Our goal was a band gap of 1.11 eV, within 0.01 eV, for NiO2 (single layer). The question was which biaxial strain in its plane gave this, and we found out by calculation with PBEsol in FLEUR MaX-R8.1. We restricted ourselves to -1.5, 0, +1.5 and +3 %, because no calculations could be carried out at any other setting.

As a starting point we chose 0 %. The result was 1.30 eV. The value was above the target, but a single run did not show the direction to move in. We tried +1.5 % next and got 1.20 eV.

From the last two points, a straight line gave about +2.8 % for the target. The nearest available setting was +3 %. It gave 1.11 eV. Since this was close enough to the target of 1.11 eV, no further runs were needed.